This section records a search for the biaxial strain in the (0001) plane that brings the Fermi velocity of Ta2CN (P3m1) to 3.696 ×10⁵ m/s, with a tolerance of 0.010 ×10⁵ m/s. All runs use r2SCAN in VASP. Calculations are available only at the following settings: -3, -2, -1 and 0 %.

The first run, at 0 %, gives 3.661 ×10⁵ m/s.

The first run was made at a setting at one end of the range, and its value was too low, so only settings on one side remain. The next run therefore uses −1 %, which gives 3.691 ×10⁵ m/s.

As this falls within the tolerance, the search is complete.